# Which of the crystals that contain sulfur has the wanted band gap?

The task: find, among 13 crystals that contain sulfur, a crystal whose band gap is 1.57 eV, within 0.10 eV. Each candidate gets its own HSEsol calculation in VASP. The calculations start from crystal structures that r2SCAN+D3(BJ) has already relaxed. We already know the mean atomic mass of every candidate, as the table shows.

| candidate | structure | mean atomic mass (u) |
|---|---|---|
| Hg2SO4 | P2/c | 71.03 |
| Mg2SO4 | P2/c | 20.67 |
| Cu2SO4 | P2/c | 31.88 |
| GaS | C2/m | 50.89 |
| Ta2WSe4S2 | P3m1 | 102.86 |
| Zr2Sn2Se3S5 | Pm | 68.09 |
| W4Se5S3 | Cm | 102.20 |
| HfSnS4 | P2/m | 70.91 |
| ZrS2 | CdI2 type | 51.78 |
| ZnIn2S4 | P6_3mc | 60.47 |
| Sb2S3 | R-3m | 67.94 |
| InSbS | C2/m | 89.55 |
| InSbTe2S | R3m | 104.77 |

The choice follows a trend seen in earlier results for crystals that contain sulfur. Those with a higher mean atomic mass mostly have a smaller band gap.

1. First we calculate Ta2WSe4S2, which gives a band gap of 0.00 eV.
2. Too low. A lower mean atomic mass should help, so we try ZnIn2S4 (60.47 u) and get 1.09 eV.
3. Joining the last two results with a straight line, we expect the target near a mean atomic mass of 41.80 u. The nearest candidate left is GaS, with 50.89 u. It yields 2.62 eV.
4. Linear estimate: a mean atomic mass of about 57.46 u. Among the remaining crystals, ZrS2 (51.78 u) comes nearest, and its result is 1.59 eV.

The result lies within the tolerance of the target, which makes this the crystal we seek.